A screen of crystals that contain nitrogen for a chosen shear modulus

Which of 11 crystals that contain nitrogen has a shear modulus of 203.13 GPa, within 6.00 GPa? The shear modulus is calculated for one candidate at a time with PET-OMAD-S in UPET.

Values of the volume per atom are already available for all candidates from earlier calculations and are summarized in the following table.

```json
[
  {"candidate": "ZrHfTi2N2", "structure": "Amm2", "volume per atom (Å³)": 13.68},
  {"candidate": "Al6AsN5", "structure": "P31m", "volume per atom (Å³)": 11.97},
  {"candidate": "TiW3C2N2", "structure": "P3m1", "volume per atom (Å³)": 10.12},
  {"candidate": "In6PN5", "structure": "P3m1", "volume per atom (Å³)": 16.90},
  {"candidate": "Sc3Al2N5", "structure": "Immm", "volume per atom (Å³)": 10.06},
  {"candidate": "Al5GaN6", "structure": "P4/mmm", "volume per atom (Å³)": 8.49},
  {"candidate": "LiTi2N3", "structure": "Cmcm", "volume per atom (Å³)": 10.96},
  {"candidate": "Al2InAsN2", "structure": "Imm2", "volume per atom (Å³)": 15.21},
  {"candidate": "ScAlN2", "structure": "P4/mmm", "volume per atom (Å³)": 9.91},
  {"candidate": "Hf3VC2N2", "structure": "P3m1", "volume per atom (Å³)": 11.36},
  {"candidate": "Ta2NbN3", "structure": "P-6", "volume per atom (Å³)": 11.28}
]
```

For crystals that contain nitrogen, earlier results indicate that the shear modulus is mostly lower when the volume per atom is larger. The search makes use of this.

A first calculation for Ta2NbN3 yields 167.61 GPa.

The value falls short of the target, so we turn to a smaller volume per atom and calculate Sc3Al2N5 (10.06 Å³), which yields 151.26 GPa.

With Sc3Al2N5, the value moves away from the target rather than toward it, showing that the volume per atom is not the only factor. The search goes on. With the result below the target, we continue with Al5GaN6, whose volume per atom is smaller at 8.49 Å³. It gives 201.28 GPa.

This value agrees with the target of 203.13 GPa within the tolerance, so this crystal is the one looked for.